## Tuning the volume per atom of AlBPN (P3m1) by biaxial strain in the (0001) plane

This experiment determines, with PW91 in SIESTA 5.4.2, the biaxial strain in the (0001) plane at which AlBPN (P3m1) has a volume per atom within 0.02 Å³ of 12.09 Å³. The protocol allows calculations at 0, +0.8, +1.6 and +2.4 % and at no intermediate or further settings.

Run 1, at 0 %, gives 11.76 Å³. At this stage the result is too low, and stretching a crystal usually gives it more volume. Setting +0.8 % is therefore run next. It gives 11.92 Å³.

Drawing a straight line through the two latest results puts the target near +1.65 %, so the next run is at +1.6 %. It gives 12.09 Å³. The result agrees with the target of 12.09 Å³ to within the tolerance, so the search is complete after three runs.